Controlling the work function of Cu (fcc) with the thickness of a film with (110) faces

To find the thickness of a film with (110) faces at which Cu (fcc) has a work function of 4.290 eV (within 0.006 eV), I ran PBE+D3 calculations in CP2K. The crystal structures were relaxed with PBE beforehand, and these calculations use those geometries. Calculations can only be done at 3.9, 9, 14.2 and 19.3 Å.

A first calculation at 9 Å returns 4.348 eV. The value is above the target. With a single point the direction is unknown, so I tried 14.2 Å next, which gives 4.337 eV. The last step helped but did not go far enough. At 19.3 Å, further in the same direction, the result is 4.292 eV. That is within the tolerance, so the search stops here.

For reference, this is the full list of runs, in the sequence they were carried out:

```
thickness (Å)  work function (eV)
9                           4.348
14.2                        4.337
19.3                        4.292
```